**Determination of the pressure required for a given density of MgGeN2 (R3m)**

The target is a density of 4.46 g/cm³ for MgGeN2 (R3m), with a tolerance of 0.02 g/cm³. The pressure is varied between runs, each calculated with PBEsol in GPAW. At settings other than 0, 5, 10 and 15 GPa, no runs could be done.

Starting at 0 GPa, one obtains 4.31 g/cm³.

It is known that pressure raises the density. With the current value too low, the search therefore moves to 10 GPa, where the result is 4.59 g/cm³.

A linear estimate from the last two results places the target near 5.4 GPa. The run is made at 5 GPa, the closest available setting, and yields 4.46 g/cm³.

This result is close enough to the target of 4.46 g/cm³, so the search stops here, after three runs in total.